At what biaxial strain in the (100) plane does Hf3CoRu2B3 (Amm2) have a volume per atom of 12.885 Å³, within 0.030 Å³? Calculations with MACE-MPA-0 in MACE 0.3.16 answer this. The data cover the settings -1, 0, +1 and +2 % and no others.

A first calculation at 0 % returns 12.686 Å³.
At this point the value is too low. From physics, stretching a crystal usually gives it more volume, so +1 % comes next, with a result of 12.826 Å³.
The direction was right but the step too small. At +2 %, further on, the result is 12.972 Å³.
Between +1 % and +2 %, which are neighbours among the available settings, the result passes through 12.885 Å³, yet neither run lands within the tolerance. The search ends with +1 % as the closest, at 12.826 Å³. Interpolating linearly gives about +1.4 %.